## Looking for a target formation energy among crystals of space group P-3

Here's the question. We have 9 crystals of space group P-3. Which one has a formation energy of -2.3937 eV/atom, within 0.1000 eV/atom? We calculate the formation energy with PBEsol in Quantum ESPRESSO, one candidate at a time. Earlier calculations gave the mean nearest-neighbour distance for every candidate. The table lists them.

```
candidate   mean nearest-neighbour distance (Å)
Tl2SnAs2S6                                2.454
BaGa2Si2O8                                1.735
BaSc2Si2O8                                1.764
Ta4CN                                     2.153
Y6Fe3Cu                                   2.734
Na2SnAs2S6                                2.437
BaAl2Si2O8                                1.726
BaIn2Si2O8                                1.767
K2SnAs2S6                                 2.467
```

In crystals of space group P-3, earlier results link the two. A larger mean nearest-neighbour distance mostly means a higher formation energy. We let that steer the choice.

The first run is BaAl2Si2O8, and it gives -3.0718 eV/atom. Below target. Next is BaIn2Si2O8, whose mean nearest-neighbour distance is larger, at 1.767 Å. We get -2.4199 eV/atom. That is close enough to -2.3937 eV/atom. We are done after two runs.